# Dependence of the lattice parameter c of Al2O3 (R-3c) on the share of Al replaced by In and search for a target value

Runs at different values of the share of Al replaced by In were performed with PBEsol in VASP in order to bring the lattice parameter c of Al2O3 (R-3c) to 13.3342 Å, within 0.0060 Å. The set of settings for which runs are possible is limited to 0, 25, 50, 75 and 100 %.

The first calculation, at 25 %, gives 13.3223 Å. As the value is too low and one run gives no indication of the direction to take, the calculation is repeated at 75 %, yielding 14.0689 Å.

As the results at 25 % and 75 % lie on opposite sides of the target, 50 % is tried next, yielding 13.3372 Å. This is within the tolerance of the target, 13.3342 Å, and the search was ended after three runs.

In the following table, every run described above is reported in the order of execution.

```
share replaced (%),c (Å)
25,13.3223
75,14.0689
50,13.3372
```